## Point defects in crystals that contain gallium screened for a target substitution energy

Among 13 point defects in crystals that contain gallium, one with a substitution energy of 1.586 eV to within 0.200 eV was sought. Candidates were calculated one at a time with PBEsol in the unnamed plane-wave code.

The distance to the site's neighbours of each candidate, known from earlier calculations, is listed in the following table.

```
candidate	crystal structure	defect	mean distance to neighbours (Å)
MnGa2Se4	I-4	Al-doped, cell of 35 atoms	2.42
Zr3Nb2Ga3	P6_3/mcm	Sn-doped, cell of 32 atoms	2.93
Ga4CdO7	C2/c	Ni-doped, cell of 24 atoms	1.85
Ga2CuAsSe2	I-4m2	Cl-doped, cell of 30 atoms	2.58
GaBO3	R-3c	Sn-doped, cell of 40 atoms	2.19
GaCu6Sn	P-6m2	Zn-doped, cell of 48 atoms	2.63
ScAlGa2O6	R3	Sn-doped, cell of 40 atoms	2.13
GaInS2	Pmn2_1	Cl-doped, cell of 32 atoms	2.69
GaFeCo2	Heusler	Ge-doped, cell of 32 atoms	2.42
Al3GaO6	Cm	N-doped, cell of 40 atoms	1.99
Ga2Ag2TeS3	C2	Ge-doped, cell of 32 atoms	2.48
Ga3Te4	I4_1/amd	Sn-doped, cell of 28 atoms	3.01
YGaO3	P6_3cm	Se-doped, cell of 30 atoms	2.29
```

Among point defects in crystals that contain gallium, a larger distance to the site's neighbours has mostly gone with a lower substitution energy in earlier results, and the choice of candidates follows this trend.

The first candidate is Sn-doped Zr3Nb2Ga3, with a calculated substitution energy of 0.016 eV. Since the value is below the target, the next choice is Cl-doped GaInS2, whose distance to the site's neighbours is smaller at 2.69 Å. The result is 0.409 eV. The linear estimate based on the last two results is a distance to the site's neighbours of about 1.97 Å. Of the candidates not yet calculated, N-doped Al3GaO6 (1.99 Å) lies nearest and yields 5.611 eV. A straight line through the last two results puts the target at a distance to the site's neighbours of about 2.53 Å. Of the remaining candidates, Ge-doped Ga2Ag2TeS3 comes nearest (2.48 Å) and gives 1.584 eV. Because this result lies within the tolerance, this crystal is the one sought, identified after four runs.